I looked for the share of In replaced by Al at which Ga2In3As2P3 (Cm) has a lattice parameter a of 13.75 Å, allowing 0.03 Å either way, using PBE in the unnamed code. Runs are possible only at the following settings: 0, 33.3, 66.7 and 100 %.

The starting point was 33.3 %, where the result was 13.56 Å. This value is too low. As one run does not show which way to go, I tried 0 % next, which gave 13.77 Å.

With this result the target is met within the tolerance, after two runs. If one interpolates between the runs, a value of exactly 13.75 Å corresponds to about 3.2 %.